## Candidates for a target Debye temperature among crystals of space group I-42m

Target: a Debye temperature of 218.95 K, within 10.00 K, among 11 crystals of space group I-42m. Each candidate is calculated separately with PBEsol in VASP 6.6.1. Each candidate is listed with its mean atomic mass, which is already known.

\begin{tabular}{lr}
\hline
candidate & mean atomic mass (u) \\
\hline
In2CdSiAs4 & 84 \\
RbAg2PS4 & 58 \\
ZnCu2GeTe4 & 97 \\
B4AsP3 & 26 \\
Be2GaCuS4 & 35 \\
AlIn3As4 & 84 \\
Mg2AlCuSe4 & 57 \\
KNa2AsO4 & 28 \\
ZnCu2SiSe4 & 67 \\
Hf4SiGe3S4 & 91 \\
AlCd2AgTe4 & 109 \\
\hline
\end{tabular}

In earlier results for crystals of space group I-42m, mean atomic mass and Debye temperature mostly move in opposite directions, with a higher mean atomic mass corresponding to a lower Debye temperature. Candidates are chosen accordingly. The search begins with ZnCu2SiSe4, for which the calculated Debye temperature is 286.91 K. Above target, so the next choice is In2CdSiAs4, with a higher mean atomic mass of 84 u. It yields 261.13 K. This is too high, so a crystal with a higher mean atomic mass is next: Hf4SiGe3S4, with a mean atomic mass of 91 u. It gives 416.42 K. The result for Hf4SiGe3S4 moved away from the target, against the rule of thumb. The mean atomic mass is therefore not all that counts. The search continues. Since the result exceeds the target, the search turns to AlCd2AgTe4, whose mean atomic mass is higher, at 109 u. Its result is 175.19 K. From the last two results, a linear estimate places the target at a mean atomic mass of about 106 u. The candidate nearest to this is ZnCu2GeTe4, with a mean atomic mass of 97 u. It gives 221.07 K. This is within the tolerance of the target, so this crystal is the one sought.